The task here is to pick out, from 10 crystals of three elements, one with an effective electron mass of 0.35 mₑ to within 0.01 mₑ. The effective electron mass is calculated one crystal after another, using r2SCAN in the unnamed plane-wave code. We already have the band gap for all candidates from earlier calculations:

| candidate | structure | band gap (eV) |
|---|---|---|
| HfZnO3 | R-3 | 4.61 |
| KAg2Cl3 | Immm | 2.20 |
| NaAsSe2 | R-3m | 0.99 |
| CuAgBr2 | P3m1 | 0.74 |
| Ga3B2P5 | R3m | 0.84 |
| CsNa3S2 | C2/m | 2.43 |
| CsMgBi | P4/nmm | 1.00 |
| LuAl3O6 | R3 | 5.90 |
| MgZn5Se6 | Pmm2 | 2.04 |
| CdHg2S3 | Cmc2_1 | 0.43 |

Guide for the choice: in earlier results for crystals of three elements, those with a larger band gap mostly also have a larger effective electron mass.

First candidate: CuAgBr2. Its effective electron mass comes out at 0.19 mₑ.

Too low. Going to a larger band gap, I picked CsNa3S2 (2.43 eV), which gives 0.36 mₑ.

This crystal fits the target of 0.35 mₑ. The search ends here.